The volume per atom of SnSiO4 (Cmmm) should come to 9.748 Å³, within 0.010 Å³. I search over the biaxial strain in the (001) plane, with LDA in CP2K 2026.2. Only -0.5, 0, +0.5 and +1 % can be computed, so I stay with those.

I start at 0 %. It gives 9.607 Å³. Current result: too low. Because stretching a crystal usually gives it more volume, the next setting is +1 %. It gives 9.741 Å³. This result is within the tolerance, so no further runs are needed.